The aim is to find the biaxial strain in the (001) plane at which PtSi (Pnma) has a density of 12.613 g/cm³, to within 0.030 g/cm³. Runs are made with PET-OMAD-S in UPET. The available settings are -2, -1, 0, +1 and +2 %. Runs at other values are not possible.

A first calculation at 0 % gives 12.462 g/cm³. The value so far is too low. Since stretching a crystal usually lowers its density, the next setting should lie on the side that corrects this, so the next run uses −1 %. It gives 12.592 g/cm³. Since this lies within the tolerance, the setting is accepted and the search ends.